## Searching crystals of space group P4/nmm that contain carbon for a chosen density

The search covers 13 crystals of space group P4/nmm that contain carbon, looking for one with a density of 4.1 g/cm³, within 0.3 g/cm³. Each candidate is calculated separately with PBEsol in the unnamed code.

The following table lists the known mean atomic mass of each candidate.

```
candidate  mean atomic mass (u)
CaGaC                        41
TaNbC2                       74
NbSiC                        44
HfNbC2                       74
ZrTaC2                       74
TiNbC2                       41
NbAlC                        44
ZrTiC2                       41
LiNiBC                       22
NbWC                         96
YMnC                         52
YNiBC                        43
ZrHfC2                       73
```

The search is guided by earlier results for crystals of space group P4/nmm that contain carbon, in which a higher mean atomic mass usually came with a higher density.

1. The search starts with NbAlC, whose density turns out to be 5.6 g/cm³.
2. That is too high, so the next candidate should have a lower mean atomic mass: CaGaC, at 41 u. It gives 4.0 g/cm³.

This is the crystal the search was looking for, found after two runs.